Calculations with PBEsol in SIESTA 5.4.2 are used to find the biaxial strain in the (001) plane at which the minimum optical phonon frequency of KZnF3 (cubic perovskite) comes to 125 cm⁻¹, within 1 cm⁻¹. Only the settings -0.5, 0, +0.5 and +1 % are available for runs.

The first run, at -0.5 %, gives 133 cm⁻¹. The first run used a setting at one end of the available range, and its result was too high. Only settings on one side of it remain, so the next run uses +0.5 %, which gives 125 cm⁻¹. This is close enough to the target to fall within the tolerance, and the search finishes with two runs.